We search 13 crystals that contain caesium for one whose effective hole mass equals 0.417 mₑ within 0.050 mₑ. Each candidate in turn gets a calculation with LAK in VASP. We know the band gap of each candidate from earlier calculations, and the table shows these values.

| candidate | band gap (eV) |
|---|---|
| CsRbPb2Br6 (P4/mmm) | 2.40 |
| CsZnAs (P-6m2) | 0.75 |
| CsPbBr3 (Pnma) | 3.39 |
| Cs4GePb3Br12 (Im-3m) | 2.02 |
| Cs2AgAsCl6 (Fm-3m) | 1.75 |
| CsLuS2 (R-3m) | 2.66 |
| CsSnF3 (R3c) | 3.93 |
| CsZnP (P-6m2) | 1.11 |
| CsLuSeS (P2/m) | 2.43 |
| CsPbBr3 (cubic perovskite) | 2.39 |
| CsMgBr3 (P6_3/mmc) | 5.09 |
| CsPt2S3 (R-3m) | 1.52 |
| CsPbF3 (R3c) | 4.19 |

The choice follows a trend from earlier results for crystals that contain caesium: those with a larger band gap mostly have a larger effective hole mass.

We begin with CsPbBr3 (Pnma) and obtain 1.610 mₑ. This is too high, so the next candidate has a smaller band gap: CsZnAs, with 0.75 eV. It gives 0.195 mₑ. A straight line through the last two results puts the target at a band gap of about 1.16 eV. Among the crystals left, CsZnP comes nearest with 1.11 eV, and it gives 0.285 mₑ. A linear estimate from the last two results points to a band gap near 1.64 eV. The closest remaining candidate is Cs2AgAsCl6 (1.75 eV), which yields 0.447 mₑ. Cs2AgAsCl6 meets the target with 0.447 mₑ, after four runs.